At which biaxial strain in the (0001) plane does the mean nearest-neighbour distance of MgZnO2 (R3m) come to 1.9666 Å, within 0.0020 Å? This is found out here by a series of calculations with PBEsol, carried out in VASP. Calculations can be run only at the following settings: -2, -1, 0, +1 and +2 %.

To begin with, a calculation is made at 0 %. It gives 1.9695 Å.

The result obtained so far is too high. This can be corrected by using the fact that stretching a crystal usually moves its atoms apart. On that basis -1 % is chosen, giving 1.9617 Å.

The search ends here without success. Between -1 % and 0 % there is no further setting, and the target of 1.9666 Å is passed somewhere between their results, yet both lie outside the tolerance. 0 % gives the nearest value, 1.9695 Å. Interpolating linearly, about -0.4 % would be needed.